**MoTe2 (single layer): the biaxial strain in its plane required for a given band gap**

Calculations with r2SCAN in GPAW 26.7.0 were used to find the biaxial strain in its plane at which MoTe2 (single layer) has a band gap of 1.190 eV, within 0.009 eV. Runs can only be carried out at the following settings: -1, -0.5, 0, +0.5 and +1 %.

A value of 1.127 eV was obtained from the first run, at 0 %.
Too low a value was obtained, and one run does not show which way to go. A second run at -1 % gave 1.213 eV.
A linear estimate from the last two runs puts the target at about -0.73 %, so the nearest setting available, -0.5 %, was used next. It gave 1.169 eV.
The target of 1.190 eV could not be met within the tolerance. It falls between the results for -1 % and -0.5 %, two neighbouring settings, and of these -0.5 % is closer, with 1.169 eV. Interpolating linearly between the two results places the target at about -0.74 %.